In this exercise we look among 11 crystals of space group Cm for one with a mean nearest-neighbour distance of 1.88 Å, within 0.02 Å. The mean nearest-neighbour distance is calculated for one candidate at a time with SevenNet-0 in SevenNet 0.13.0.

The mean atomic mass of every candidate is known in advance and is given in the following table.

| candidate | mean atomic mass (u) |
|---|---|
| Hf2Ti3VN6 | 53 |
| CaMg2CdSe4 | 65 |
| V3MoO8 | 31 |
| Y3Sc2BN6 | 38 |
| Hf2Ti3NbN6 | 56 |
| VMo2Si5Ge | 51 |
| ZnCd2HgS4 | 77 |
| Zr2HfTiSi8 | 53 |
| Mg2Zn3CdO6 | 38 |
| Hf2Ti3TaN6 | 64 |
| AlGa2P3 | 43 |

Since earlier results for crystals of space group Cm show that those with a higher mean atomic mass mostly have a larger mean nearest-neighbour distance, we let the mean atomic mass guide our choice.

1. The first candidate is Y3Sc2BN6, and the calculation gives 2.02 Å.
2. Since we are above the target, the next candidate should have a lower mean atomic mass. We choose V3MoO8, whose mean atomic mass is 31 u, and get 1.89 Å.

This matches the target of 1.88 Å, so the search stops after two runs.